Choosing from crystals of space group P2_1/c by minimum direct gap

The question is which of 9 crystals of space group P2_1/c has a minimum direct gap of 7.0 eV, within 0.2 eV. The minimum direct gap is calculated with HSE06@PBE in GPAW 26.7.0, one candidate at a time. Structure relaxation was done earlier, with PBEsol.

The table gives the known mean atomic mass of each candidate.

```json
[
  {"candidate": "SrGa2As2", "mean atomic mass (u)": 75.38},
  {"candidate": "Na2Be2O3", "mean atomic mass (u)": 16.00},
  {"candidate": "HfZn2SnO6", "mean atomic mass (u)": 52.40},
  {"candidate": "HgPtO2", "mean atomic mass (u)": 106.92},
  {"candidate": "ZrNF", "mean atomic mass (u)": 41.41},
  {"candidate": "OsP4", "mean atomic mass (u)": 62.83},
  {"candidate": "Y2Si2O7", "mean atomic mass (u)": 31.45},
  {"candidate": "SiPb2Se4", "mean atomic mass (u)": 108.34},
  {"candidate": "LiAgF4", "mean atomic mass (u)": 31.80}
]
```

Among crystals of space group P2_1/c, a higher mean atomic mass has mostly gone with a smaller minimum direct gap in earlier results. That guided the choice here.

First candidate: SiPb2Se4, giving 2.0 eV. The result is below the target, so I took Y2Si2O7, with a lower mean atomic mass of 31.45 u. It gives 6.9 eV. This is the crystal I was looking for, so the search ends here.